For V3MoO8 (Immm), the share of V replaced by Sn is varied until the volume per atom comes within 0.100 Å³ of 9.941 Å³, with each setting calculated in VASP at the PBEsol level. Calculations can be performed only at 0, 33.3, 66.7 and 100 %.

The first run is made at 100 % and gives 12.083 Å³.

Because the first run was placed at the end of the available range and its value was too high, the search is restricted to the settings on one side. The next run uses 33.3 %, and 10.751 Å³ is obtained.

The direction of the last step was correct, but its size was too small. A further step to 0 % gives 9.999 Å³.

This result is accepted as within the tolerance, and the search is concluded.